The search described here concerns the share of Cd replaced by Hg at which the band gap of CdTe (zinc blende) attains 1.26 eV, allowing a deviation of 0.07 eV. It relies on calculations with r2SCANh, run in VASP 6.6.1. The calculations rest on crystal structures obtained beforehand by relaxation with PBEsol. Only the settings 0, 25, 50 and 75 % are accessible to calculation.

The first run, at 50 %, gives 0.84 eV. The result lies below the target. Since one run alone does not show which way to go, a further calculation follows at 0 %. It yields 1.77 eV.

The last two runs, joined by a straight line, indicate the target at roughly 27 %. The closest setting that can be used is 25 %, where the result is 1.27 eV. This value lies within the tolerance, and the search concludes.